The question here is at which pressure the change in volume per atom of SnS2 (P6_3mc) reaches -8.90 %, within 0.40 %. We answer it with rev-vdW-DF2 calculations in VASP. Only the settings 2, 4, 6 and 8 GPa were available for the runs.

Starting at 8 GPa, we obtain -14.12 %. With the first run at the extreme setting and its value too low, there is no room to move outward. The search proceeds with 6 GPa and obtains -11.88 %. Drawing a straight line through the two most recent points gives roughly 3.3 GPa for the target. The closest setting we can use is 4 GPa, and it yields -9.15 %. The search is therefore complete after three runs.

All runs discussed so far are summarized in the following table, listed in the sequence in which they were carried out.

| pressure (GPa) | change in volume (%) |
|---|---|
| 8 | -14.12 |
| 6 | -11.88 |
| 4 | -9.15 |